# Searching films that contain tellurium for a chosen ionisation energy

Among 10 films that contain tellurium, we looked for one with an ionisation energy of 4.815 eV, allowing 0.040 eV, and evaluated the candidates one by one with PBE in Quantum ESPRESSO. The band gap of every candidate is available from earlier calculations and is collected here.

\begin{tabular}{lrrr}
\hline
candidate & crystal structure & film & band gap (eV) \\
\hline
Ge2Sb2Te5(010) & Cm & 6.1 Å & 0.73 \\
CdTe(110) & – & 12 Å, Te at the surface & 1.23 \\
RbKLa2Te4(010) & C2/m & 4.7 Å & 2.36 \\
MgTe(10-10) & wurtzite & 12.0 Å & 2.43 \\
Pb5Te4Se(100) & C2/m & 19.8 Å & 0.79 \\
Mg5Te2S3(100) & I-4m2 & 8.6 Å & 2.14 \\
Ti2SiTe6(010) & C2/m & 7.3 Å & 0.45 \\
Zn5TeSe2S2(11-20) & R3m & 4.0 Å & 2.66 \\
KInTe2(101) & I4/mcm & 8.5 Å & 1.35 \\
Cd4Te3Se(11-20) & R3m & 6.9 Å & 1.40 \\
\hline
\end{tabular}

Earlier results for films that contain tellurium show that those with a larger band gap mostly have a higher ionisation energy, which guides the choice among these candidates.

Starting with MgTe(10-10), we obtain 5.809 eV.

Since the result is too high, we chose Pb5Te4Se(100), whose band gap is smaller at 0.79 eV, and obtained 4.817 eV.

This is within the tolerance, so the crystal sought has been found after two runs.